At what strain along [001] under uniaxial stress does the maximum zone-centre phonon frequency without LO shift of WSi2 (I4/mmm) come to 475.76 cm⁻¹, within 3.00 cm⁻¹? Calculations with PBEsol in VASP 6.6.1 answer this. The runs are restricted to -2, -1, 0, +1 and +2 %.

Initially, at 0 %, the value is 447.36 cm⁻¹. This is too low, and the direction is not yet known, so a second run is made at +2 %, giving 417.94 cm⁻¹. By a straight line through the two latest runs, the target lies at about -1.9 %, so -2 % is next, giving 476.33 cm⁻¹. This is within the tolerance of the target, and the search ends.

All runs are summarized below in the order in which they were carried out.

<table>
<tr><th>strain (%)</th><th>max. phonon at Γ, no LO shift (cm⁻¹)</th></tr>
<tr><td>0</td><td>447.36</td></tr>
<tr><td>2</td><td>417.94</td></tr>
<tr><td>-2</td><td>476.33</td></tr>
</table>